For SnO (Pmn2_1), the strain along [001] under uniaxial stress that brings the uniaxial stress to 0.04 GPa within 0.01 GPa was sought through calculations with PBE+D3(BJ) in GPAW 26.7.0. The settings available for the runs are limited to -1, -0.5, +0.5 and +1 %.

A first run was made at −1 % and gave −0.11 GPa. Because more stretching needs more tensile stress, a value that is too low indicates on which side the next setting should lie. Accordingly, −0.5 % was tried, with a result of −0.05 GPa. According to a straight line through the two latest results, the target lies at about +0.25 %. At +0.5 %, the nearest possible setting, 0.04 GPa was obtained. The value agrees with the target of 0.04 GPa within the tolerance, and the search was therefore stopped after three runs.

The table below gives every run in the sequence in which it was carried out.

```
strain (%)  uniaxial stress (GPa)
−1                          −0.11
−0.5                        −0.05
0.5                          0.04
```